This section looks for the biaxial strain in the (0001) plane that gives Si3Sn (P3m1) a volume per atom of 23.474 Å³, allowing a tolerance of 0.080 Å³. The calculations were carried out with PBEsol in Quantum ESPRESSO 7.5. The calculations were limited to the settings -2, -1, 0, +1 and +2 %. Any answer therefore refers to one of these values rather than to a point in between.

The search began with a run at 0 %, giving 23.228 Å³.

It is known that stretching a crystal usually gives it more volume. As the result up to this point was too low, this pointed towards +1 %, which gave 23.610 Å³.

Although 23.474 Å³ falls between the results for the adjacent settings 0 % and +1 %, neither result is within the tolerance, so no suitable setting was found. The best available is +1 %, which gives 23.610 Å³. A linear estimate between the two places the target at about +0.6 %.